Target: a formation energy of −1.4218 eV/atom ± 0.1000 eV/atom, sought among 10 crystals of space group I-4m2. Each candidate is a separate r2SCAN calculation in VASP.

For each candidate, the mean nearest-neighbour distance is already known from earlier calculations and is given here.

| candidate | mean nearest-neighbour distance (Å) |
|---|---|
| ThHfSi2O8 | 1.7375 |
| Ga4InP5 | 2.3848 |
| In5SbAs4 | 2.6722 |
| LaSc2AlN4 | 2.1651 |
| Zr2Hf2CN2 | 2.2512 |
| ZnCd4Se5 | 2.6021 |
| Sc2H2C | 2.0304 |
| AlIn2Sb2As | 2.6780 |
| V2Ge2SnC | 2.2542 |
| ZrHfSiSnO8 | 1.8375 |

For crystals of space group I-4m2, earlier results link a larger mean nearest-neighbour distance to a higher formation energy in most cases, so candidates were chosen with this in mind. First candidate: AlIn2Sb2As, −0.2827 eV/atom. The value is above the target, so Ga4InP5 is chosen for its smaller mean nearest-neighbour distance of 2.3848 Å. Its result is −0.4734 eV/atom. With the result too high, the next choice is LaSc2AlN4, which has a smaller mean nearest-neighbour distance (2.1651 Å). The calculation gives −1.4170 eV/atom. That matches −1.4218 eV/atom closely enough, so the search stops after three runs.